Picking one of the crystals of space group I4_1md by its maximum zone-centre phonon frequency without LO shift

Task: which of 10 crystals of space group I4_1md has a maximum zone-centre phonon frequency without LO shift of 267 cm⁻¹, within 10 cm⁻¹? We calculate the maximum zone-centre phonon frequency without LO shift with r2SCAN in VASP, one candidate at a time.

Earlier calculations provide one more number per candidate, the volume per atom. See the table.

```
candidate  volume per atom (Å³)
CaPdTe                     25.2
MoP                        14.5
BaPdTe                     29.6
LaIrP                      20.7
MoAs                       16.2
TaP                        15.8
WP                         14.5
SrPdTe                     27.3
NbP                        16.1
WAs                        16.3
```

Earlier results for crystals of space group I4_1md show a pattern. Those with a larger volume per atom mostly have a lower maximum zone-centre phonon frequency without LO shift. This guides our choice. First we calculate BaPdTe. Its maximum zone-centre phonon frequency without LO shift is 153 cm⁻¹. The value is below the target. So the next crystal should have a smaller volume per atom. CaPdTe has 25.2 Å³, and it gives 197 cm⁻¹. The result is too low. Next comes a crystal with a smaller volume per atom. We take LaIrP (20.7 Å³) and get 335 cm⁻¹. We made three runs toward the target of 267 cm⁻¹. None of them found the wanted crystal. By the search rule and these results, its volume per atom should be between 20.7 Å³ and 25.2 Å³. There is no untried candidate in this range. The closest was LaIrP, with 335 cm⁻¹.